### Which of the crystals of space group Pm that contain palladium has the desired maximum zone-centre phonon frequency without LO shift?

To find a maximum zone-centre phonon frequency without LO shift of 246.42 cm⁻¹, within 6.00 cm⁻¹, among 15 crystals of space group Pm that contain palladium, I ran MACE-MPA-0 calculations in MACE for one candidate after another.

Listed here is the bulk modulus of each candidate, as obtained in earlier calculations.

| candidate | bulk modulus (GPa) |
|---|---|
| Pd4Si3Ge | 134.0 |
| NiPdSi2 | 152.8 |
| Ti3PdSi4 | 122.6 |
| Co3Pd3Si2Ge | 180.8 |
| CoPd3SiGe3 | 130.2 |
| Ni3PdSi3Ge | 149.2 |
| CoPd3Si4 | 156.0 |
| Ti7PdSi8 | 135.4 |
| Ni3PdGe4 | 120.3 |
| PdIr3SiGe3 | 164.0 |
| MnFe2Ni6Pd3 | 179.8 |
| Ag2PdSn | 78.3 |
| Pd4SiGe3 | 116.0 |
| PdPtIr2Si4 | 193.9 |
| Co2NiPdGe4 | 132.9 |

As a guide, earlier results for crystals of space group Pm that contain palladium suggest that a higher bulk modulus usually goes with a higher maximum zone-centre phonon frequency without LO shift, and candidates are chosen on that basis. For the first candidate, Ti7PdSi8, the maximum zone-centre phonon frequency without LO shift comes out as 391.41 cm⁻¹. That is too high, so the next candidate should have a lower bulk modulus: Ag2PdSn, at 78.3 GPa. It gave 148.57 cm⁻¹. Since the result is below the target, I chose a crystal with a higher bulk modulus, namely Ni3PdGe4 (120.3 GPa), which gave 250.05 cm⁻¹. Ni3PdGe4 meets the target with 250.05 cm⁻¹, after three runs.